This search goes through 11 crystals of three elements to find a minimum direct gap of 1.50 eV within 0.10 eV. The calculations use PBE in ABINIT, one candidate at a time. For each candidate, the volume per atom has been calculated before. These values are summarised in the table that follows.

```
candidate,volume per atom (Å³)
CsNbO3 (cubic perovskite),14.23
Al2SbAs (R3m),26.74
YScO3 (R3c),13.06
AlInO3 (R32),10.90
Mg3ZnO4 (P4/mmm),9.75
ZrHf3O8 (P-4m2),11.31
Sr2TeCl2 (Ibam),40.76
ScTaO4 (I-4m2),13.39
KNbO3 (cubic perovskite),13.04
NaTaO3 (cubic perovskite),12.53
Al3GaO6 (Cm),9.99
```

We rely on a trend found in earlier results for crystals of three elements. A larger volume per atom there mostly comes with a smaller minimum direct gap. This trend informs which candidate to try.

1. The first candidate is Mg3ZnO4, with a minimum direct gap of 3.35 eV.
2. Since the value is too high, Al2SbAs is taken next for its larger volume per atom of 26.74 Å³. The result is 0.38 eV.
3. The value lies below the target. The next choice is CsNbO3, with a smaller volume per atom of 14.23 Å³. It gives 1.38 eV.
4. Drawing a straight line through the last two results gives a volume per atom near 12.73 Å³. NaTaO3, with a volume per atom of 12.53 Å³, is the nearest candidate left and yields 3.11 eV.
5. Too high a result calls for a larger volume per atom. The candidate ScTaO4, at 13.39 Å³, gives 3.10 eV.

By the search rule and the results so far, the wanted crystal should have a volume per atom from 13.39 Å³ to 14.23 Å³. Among the untried candidates, none has a volume per atom in this range. The search therefore ends here. The closest result is 1.38 eV, obtained for CsNbO3.